Which of 13 crystals that contain gallium has a minimum direct gap of 0.69 eV, within 0.10 eV? To find out, we calculate the minimum direct gap for one candidate after another with rev-vdW-DF2 in CP2K.

Earlier calculations already give the mean nearest-neighbour distance of each candidate, as listed in the table below.

| candidate | mean nearest-neighbour distance (Å) |
|---|---|
| GaIn2P3 (Imm2) | 2.4507 |
| GaInN2 (R-3m) | 2.2313 |
| Al2GaAs2P (Imm2) | 2.4158 |
| Ga2PCl (P-6m2) | 2.4870 |
| ScAl4GaN6 (Cm) | 1.9181 |
| GaGe2SbS5 (P3m1) | 2.6269 |
| ScGaO3 (R3m) | 2.0448 |
| Ga2InP3 (I-4m2) | 2.4244 |
| Al2GaInN4 (P-42m) | 1.9576 |
| Ga2InN3 (Imm2) | 2.0021 |
| Ga2AsP (P-4m2) | 2.4163 |
| AlGaO3 (R3c) | 1.8977 |
| GaInO3 (R3m) | 2.0616 |

For crystals that contain gallium, earlier results suggest that the mean nearest-neighbour distance and the minimum direct gap mostly move in opposite directions, so those with a larger mean nearest-neighbour distance tend to have a smaller minimum direct gap. This guides the choice. A first calculation for ScAl4GaN6 gives a minimum direct gap of 3.52 eV. The target lies below this value. The next crystal should have a larger mean nearest-neighbour distance, and Ga2PCl, at 2.4870 Å, is chosen. Its result is 0.65 eV. With this result the search is complete, as this crystal is the one we set out to find.